To find the share of Ti replaced by Ni that brings the volume per atom of Ti6Si2B (P-62m) to 14.4 Å³ (tolerance 0.2 Å³), we ran a series of PBEsol calculations in VASP 6.6.1. Only the settings 0, 16.7, 50, 83.3 and 100 % are accessible in the present set of runs.

We started at 100 %, which gives 10.0 Å³.

83.3 % was tried next, because the first run, made at the end of the range of settings, gave a value that was too low and left candidates on one side only. It gave 10.6 Å³.

Moving further in the same direction, to 50 %, yields 12.0 Å³.

That step was correct in direction but too short. At 16.7 %, further on, the result is 13.5 Å³.

Because the previous step did not go far enough, the next run was at 0 %. It gives 14.3 Å³.

This lies within the tolerance, and the search for 14.4 Å³ ended after five runs.